# Finding the pressure that gives AlIn2Te2S2 (P3m1) a target lattice parameter a

This search asks at which pressure the lattice parameter a of AlIn2Te2S2 (P3m1) reaches 4.269 Å, within 0.008 Å. PBE+D3(BJ) calculations in CP2K answer it. For this question, the data set offers runs at 0, 1.5, 3 and 4.5 GPa and nowhere else.

The search begins at 3 GPa, which gives 4.140 Å. The value so far is too low. Since pressure usually shortens the lattice parameters, the search moves to 1.5 GPa, which gives 4.187 Å. A straight line through the last two runs reaches the target at about −1.1 GPa. The nearest available setting is 0 GPa, which gives 4.265 Å. This value falls within the tolerance of the target, so the search ends here after three runs.